## Matching a wanted volume per atom within a set of crystals of space group P1 that contain sulfur

Among 10 crystals of space group P1 that contain sulfur, we look for one whose volume per atom is 27.436 Å³, to within 0.400 Å³. Each candidate is calculated separately with PBE, using VASP 6.6.1. Below, the candidates are listed with their mean atomic mass, which we know beforehand.

```
candidate,mean atomic mass (u)
Mg3Zn3Hg2Se4S4,69.6
Si2GeSn3S12,48.3
In4TeSeS4,79.4
TmMn6S8,50.3
Zr3HfS8,59.1
LiCuAgTeS3I,66.1
SiGeTeS3,54.1
Ba4SnPb3S8,96.6
Hf2Sn2Te3Se4S,110.4
In2Cu2Te2SeS,90.4
```

The choice is guided by what earlier results show for crystals of space group P1 that contain sulfur. Within this group, a higher mean atomic mass mostly comes with a larger volume per atom.

For Ba4SnPb3S8, the first crystal we calculate, the volume per atom is 31.485 Å³. We are above the target, and a crystal with a lower mean atomic mass comes next: In4TeSeS4, at 79.4 u. Its result is 25.294 Å³. The last two results give a linear estimate. The target should lie at a mean atomic mass of about 85.4 u. Among those left, In2Cu2Te2SeS is closest at 90.4 u. It yields 27.202 Å³. With this, the target of 27.436 Å³ is met, and the search among the crystals ends.